The aim is to find the biaxial strain in the (100) plane at which ZrHfO4 (P-4m2) attains an electronic permittivity of 5.345, to within 0.008. Calculations with PBEsol in the unnamed code provide the answer. Runs are available at -3, -1.5, 0, +1.5 and +3 % and at no other settings.

The search starts at 0 %, where the result is 5.385.

We need a second point to find the direction, as the result is too high. At +1.5 %, the calculation yields 5.348. The value now falls within the tolerance, which ends the search after two runs.